## Screening crystals that contain arsenic for a target mean nearest-neighbour distance

Which of 15 crystals that contain arsenic has a mean nearest-neighbour distance of 2.5623 Å, within 0.0300 Å? The mean nearest-neighbour distance is calculated with RPBE in the unnamed code, one candidate at a time. The candidates, with their known mean atomic mass:

<table>
<tr><th>candidate</th><th>mean atomic mass (u)</th></tr>
<tr><td>LaAs (rock salt)</td><td>107</td></tr>
<tr><td>ZrCoAs (half-Heusler)</td><td>75</td></tr>
<tr><td>LaAs (zinc blende)</td><td>107</td></tr>
<tr><td>BAs (zinc blende)</td><td>43</td></tr>
<tr><td>InAs (zinc blende)</td><td>95</td></tr>
<tr><td>LaAs (NiAs type)</td><td>107</td></tr>
<tr><td>LaAs (P6_3/mmc)</td><td>107</td></tr>
<tr><td>ZrCoAs (P4/nmm)</td><td>75</td></tr>
<tr><td>AlAs (wurtzite)</td><td>51</td></tr>
<tr><td>GaAs (zinc blende)</td><td>72</td></tr>
<tr><td>AlAs (zinc blende)</td><td>51</td></tr>
<tr><td>GaAlAs2 (P3m1)</td><td>62</td></tr>
<tr><td>ZrCoAs (P-42m)</td><td>75</td></tr>
<tr><td>GaIn2Sb2As (P3m1)</td><td>103</td></tr>
<tr><td>ZrCoAs (P4_2/mmc)</td><td>75</td></tr>
</table>

Among crystals that contain arsenic, those with a higher mean atomic mass have mostly had a larger mean nearest-neighbour distance in earlier results, and the choice of candidates follows this.

1. The search starts with BAs, whose mean nearest-neighbour distance comes out as 2.0963 Å.
2. Too low. Next is ZrCoAs (half-Heusler), whose mean atomic mass is higher at 75 u, giving 2.5452 Å.

With 2.5452 Å, ZrCoAs (half-Heusler) meets the target. The search took two runs.